We are looking for a crystal among 12 crystals of three elements whose bulk modulus is 206.89 GPa to within 7.00 GPa. The bulk modulus is calculated for one candidate after another, using r2SCAN in the unnamed code. For each candidate, the volume per atom is known from previous calculations. These values are collected here.

```
candidate  structure  volume per atom (Å³)
Nb2SiC         P-6m2                13.898
GaInS3           R32                20.212
Zr2RuN      P6_3/mmc                15.159
Ta2CuW        P4/mmm                15.925
Cd3PbTe4       Pm-3m                29.750
Pd3PtSi4          Pm                14.852
TaCo6W         P-6m2                11.417
MgHgS2        P4/mmm                19.636
V4SiC3      P6_3/mmc                10.072
Mn3CdGe2      P6/mmm                17.449
Al5InAs6        Pmm2                23.704
NbVMo           I4mm                15.559
```

A useful guide here comes from earlier results for crystals of three elements. In these, a larger volume per atom is mostly found together with a lower bulk modulus, and we chose candidates accordingly. The first candidate is MgHgS2, and its bulk modulus comes out as 79.16 GPa. That is too low. The next candidate should have a smaller volume per atom, so we choose TaCo6W, with 11.417 Å³, and obtain 291.89 GPa. If the result changes linearly with the volume per atom through the last two points, the target lies at about 14.701 Å³. We therefore take Pd3PtSi4, whose volume per atom of 14.852 Å³ is the closest left, and get 168.98 GPa. A linear estimate from the last two results points to a volume per atom of roughly 13.793 Å³. Among the crystals not yet calculated, Nb2SiC is nearest at 13.898 Å³, and we obtain 209.70 GPa. With this result the crystal meets the requirement, and the search stops.